Our task is to find the biaxial strain in the (001) plane that brings the strain normal to the plane of Pb2SeS (P4/mmm) to 0.3 %, within 0.1 %. Each trial is a calculation with PBE, run in VASP 6.6.1. The available settings are limited to -2.4, -1.2, +1.2 and +2.4 %. Other settings cannot be computed.

Our first run is at -2.4 %. It yields 0.6 %. Here the result is too high. Since a crystal that is stretched in a plane usually gets thinner across it, we can tell where to look rather than guess. The next run uses +1.2 %, and it yields -0.3 %. A linear estimate from the last two runs puts the target at about -1.2 %. The closest setting we can use is -1.2 %, and it gives 0.3 %. That is close enough to 0.3 %, and we can stop here.